Which of these 8 crystals of two elements has a density of 12.56 g/cm³, within 0.20 g/cm³? We find out by running PBEsol in the unnamed plane-wave code on one candidate at a time. The table gives the mean atomic mass of each candidate, which we know from the start:

```json
[
  {"candidate": "BaO2", "structure": "I4/mmm", "mean atomic mass (u)": 56.4},
  {"candidate": "Sc3Al", "structure": "P4mm", "mean atomic mass (u)": 40.5},
  {"candidate": "LaC2", "structure": "I4/mmm", "mean atomic mass (u)": 54.3},
  {"candidate": "FeCo3", "structure": "Cu3Au type", "mean atomic mass (u)": 58.2},
  {"candidate": "TiAl", "structure": "P4/mmm", "mean atomic mass (u)": 37.4},
  {"candidate": "Ta2Si", "structure": "CdI2 type", "mean atomic mass (u)": 130.0},
  {"candidate": "BiO", "structure": "R3m", "mean atomic mass (u)": 112.5},
  {"candidate": "InP", "structure": "CsCl type", "mean atomic mass (u)": 72.9}
]
```

Earlier results for crystals of two elements show that those with a higher mean atomic mass mostly have a higher density. We use that to pick which candidate to try.

Our first calculation, for TiAl, gives a density of 3.94 g/cm³. Since we're below the target, we try Ta2Si, with its higher mean atomic mass of 130.0 u. It gives 12.58 g/cm³. So this is the crystal we are looking for, and we stop after two runs.